To find the pressure that brings the lattice parameter c of HfAl (Cmcm) to 4.1278 Å (tolerance 0.0090 Å), we ran a series of PET-OMAD-S calculations in UPET. Within this study, runs can be made at 0, 5, 10, 15 and 20 GPa and at no other setting.

At 0 GPa, the initial calculation yields 4.2423 Å. At this stage the result was too high. It is known that pressure usually shortens the lattice parameters, so 5 GPa was chosen next, giving 4.1845 Å. From a straight line through the two most recent points, the target lies at roughly 9.9 GPa. At 10 GPa, the closest setting available, we obtain 4.1332 Å. The result agrees with the target of 4.1278 Å within the tolerance, so the search stopped here.